Of 12 niobium-doped crystals, the one whose substitution energy equals 3.22 eV to within 0.20 eV is to be identified. Calculations are done singly, with r2SCAN using VASP.

Earlier calculations provide the change in volume per atom for every candidate, as given in the following table.

```
candidate	crystal structure	defect	change in volume (%)
TiAl3	I4/mmm	Nb-doped, cell of 36 atoms	0.082
Zr3TiO8	I-42m	Nb-doped, cell of 48 atoms	-0.539
ZrGe3O8	Immm	Nb-doped, cell of 24 atoms	3.086
Ir3RuO8	Cmmm	Nb-doped, cell of 24 atoms	1.571
Ta15W	Pm-3m	Nb-doped, cell of 32 atoms	-0.019
Ni	fcc	Nb-doped, cell of 27 atoms	2.554
Zr3HfN4	Pm-3m	Nb-doped, cell of 32 atoms	-0.296
Zr3HfO8	I-42m	Nb-doped, cell of 48 atoms	-0.380
Mo3B2	P4/mbm	Nb-doped, cell of 30 atoms	0.600
CrCo2Si	Heusler	Nb-doped, cell of 32 atoms	2.071
Ba2ZrSnO6	P4/mmm	Nb-doped, cell of 40 atoms	0.284
HfPt3	P6_3/mmc	Nb-doped, cell of 32 atoms	-0.239
```

Previous results for niobium-doped crystals point to an opposing tendency, namely that a larger change in volume per atom mostly accompanies a lower substitution energy. This informs the choice.

Starting with Nb-doped HfPt3, the result was 2.27 eV.

The value lies below the target. The next calculation was for Nb-doped Zr3TiO8, which has a smaller change in volume per atom (-0.539 %), and the result was 3.31 eV.

The result matches the target of 3.22 eV, so this is the crystal that was looked for. The search took two runs.